Biaxial strain in the (001) plane and the density of TiWTe8 (P422): locating a target value

Exercise: at which biaxial strain in the (001) plane does the density of TiWTe8 (P422) reach 7.309 g/cm³, within 0.030 g/cm³? We answer this with calculations using PBEsol in VASP. The allowed settings are -2.4, -1.2, 0, +1.2 and +2.4 %. We cannot run a calculation at any other setting.

The first setting is 0 %. The value there is 7.443 g/cm³.

We have a value that is too high. It is known that stretching a crystal usually lowers its density. This points to +1.2 % as the next setting. That run gives 7.300 g/cm³.

This is within the tolerance, so the search ends.